Finding the pressure that gives AlN (wurtzite) a chosen elastic constant C33

This part searches for a value of the pressure that brings the elastic constant C33 of AlN (wurtzite) to 382 GPa. Results within 2 GPa count as a match. The method is PET-OMAD-S, and the program is UPET 0.3.1. Runs are possible only at the following settings: 0, 5, 10, 15 and 20 GPa.

A first run is made at 0 GPa. It gives 362 GPa. The first result, taken at the outermost setting, was under the target. The search can only move one way from there, so 10 GPa followed, giving 394 GPa. Following a straight line through the last two points, the target lies near 6.2 GPa. The next run is therefore at 5 GPa. It gives 383 GPa. This result is within the tolerance of the target. The search ends here.